We searched for the biaxial strain in the (001) plane that gave SiGe5N8 (Cc) a mean nearest-neighbour distance of 1.7941 Å, within 0.0008 Å. The calculations used PET-OMat-S in UPET. The available settings were -2.4, -1.6, -0.8 and 0 %. No others could be used.

At 0 %, the first run gave 1.8105 Å. So far the result was too high. It is known that stretching a crystal usually moves its atoms apart. That pointed to -0.8 % as the next setting. The run gave 1.8049 Å. We drew a straight line through the last two results. It hit the target near -2.34 %. We ran the closest setting, -2.4 %, and got 1.7943 Å. This was within the tolerance. The search stopped.

Here is the full record of runs, from first to last.

| strain (%) | mean nearest-neighbour distance (Å) |
|---|---|
| 0 | 1.8105 |
| -0.8 | 1.8049 |
| -2.4 | 1.7943 |